**Search over biaxial strain in the (0001) plane for a target maximum zone-centre phonon frequency without LO shift of CuRhO2 (R-3m)**

At which biaxial strain in the (0001) plane does the maximum zone-centre phonon frequency without LO shift of CuRhO2 (R-3m) come to 701.05 cm⁻¹, within 1.00 cm⁻¹? Runs with PBEsol in SIESTA were made to find out. Runs were possible only at the following settings: -1.5, 0, +1.5 and +3 %.

A first run at 0 % gave 689.07 cm⁻¹.

The value was too low. With only one run, the direction was unknown, so a second run followed at −1.5 %, giving 677.55 cm⁻¹.

A straight line through the last two runs reached the target at about +1.6 %. The nearest setting available, +1.5 %, gave 697.27 cm⁻¹.

The last step had gone the right way but not far enough, so the next run was made further on, at +3 %. It gave 700.91 cm⁻¹.

This was close enough to 701.05 cm⁻¹, and the search was closed after four runs.